**B2PN (P-6m2): adjusting pressure to reach a set maximum zone-centre phonon frequency without LO shift**

The question was at which pressure the maximum zone-centre phonon frequency without LO shift of B2PN (P-6m2) reaches 1352 cm⁻¹, within 1 cm⁻¹. We answered it with PBE+D3(BJ) calculations in VASP 6.6.1. The possible settings were 0, 1, 2 and 3 GPa, and runs were restricted to these.

At 0 GPa, the first calculation gave 1346 cm⁻¹. After the first run at the end of the range gave too low a value, the only settings left were on one side of it. We ran 1 GPa next. The result was 1352 cm⁻¹. That result met the target of 1352 cm⁻¹, and no further runs were made.